**Locating a specified formation energy among crystals of space group P-3m1**

This memo records a search among 11 crystals of space group P-3m1 for a formation energy of -2.280 eV/atom within 0.090 eV/atom, calculating one candidate at a time with PBE in Quantum ESPRESSO. Mean nearest-neighbour distance for each candidate, from earlier calculations:

| candidate | mean nearest-neighbour distance (Å) |
|---|---|
| BaCd2Sb2 | 3.0548 |
| SrMg2Si2 | 2.8224 |
| Bi2SbTe2S | 3.0799 |
| CdSn2S3 | 2.8491 |
| Al2GaInO6 | 1.9303 |
| Mg2CdAg3 | 2.8619 |
| ScAl3O6 | 1.9052 |
| Ga3Pt2 | 2.5552 |
| NaAgCl2 | 2.8245 |
| Sn2PbS3 | 2.9412 |
| Hf2TiC3 | 2.2652 |

Within crystals of space group P-3m1, earlier results link a larger mean nearest-neighbour distance to a higher formation energy in most cases. The selection relies on this. First run: Ga3Pt2, giving -0.590 eV/atom. Since the value exceeds the target, Al2GaInO6 is chosen next for its smaller mean nearest-neighbour distance of 1.9303 Å. Result: -2.274 eV/atom. This crystal meets the target of -2.280 eV/atom within tolerance. The search ends after two runs.